Finding a crystal of the required minimum direct gap among crystals that contain cadmium

Which of these 10 crystals that contain cadmium comes to a minimum direct gap of 2.59 eV within 0.07 eV? Candidates are taken one at a time, with PBE0@PBE calculations in GPAW. These runs used structures relaxed previously with PBE. Each candidate's mean atomic mass is already on hand and is given in the table below.

<table>
<tr><th>candidate</th><th>structure</th><th>mean atomic mass (u)</th></tr>
<tr><td>ZnCd2Te3</td><td>I-4m2</td><td>112.17</td></tr>
<tr><td>Zn3CdO4</td><td>P3m1</td><td>46.57</td></tr>
<tr><td>Ga2CdO4</td><td>spinel</td><td>45.12</td></tr>
<tr><td>MgCd3Se4</td><td>P3m1</td><td>84.68</td></tr>
<tr><td>MgCd2SnO4</td><td>Pmm2</td><td>53.98</td></tr>
<tr><td>CdSn2O5</td><td>Cmcm</td><td>53.73</td></tr>
<tr><td>MgBeCd2Te4</td><td>Cm</td><td>96.07</td></tr>
<tr><td>Mg2CdO3</td><td>Immm</td><td>34.84</td></tr>
<tr><td>CdS</td><td>P6_3mc</td><td>72.23</td></tr>
<tr><td>ZnCd2HgSe4</td><td>Cm</td><td>100.83</td></tr>
</table>

For crystals that contain cadmium, earlier data show a smaller minimum direct gap mostly accompanying a higher mean atomic mass. That trend informs which candidate comes next. A first run on MgCd2SnO4 returns a minimum direct gap of 3.24 eV. Since that is too high, CdS is run next for its higher mean atomic mass (72.23 u). It gives 2.63 eV. This crystal is the one sought, and the search ends.